Target: a density of 7.566 g/cm³ for ZrN (NiAs type), with a tolerance of 0.006 g/cm³. We vary the strain along [11-20] under uniaxial stress and calculate each case with LDA in SIESTA 5.4.2. Only -1.5, -0.75, 0, +0.75 and +1.5 % are possible settings for a run here.

We start at 0 % and get 7.499 g/cm³.

We are too low at the moment. We know that stretching a crystal usually lowers its density. That points to -1.5 %, which gives 7.563 g/cm³. That is within the tolerance, so the search stops here.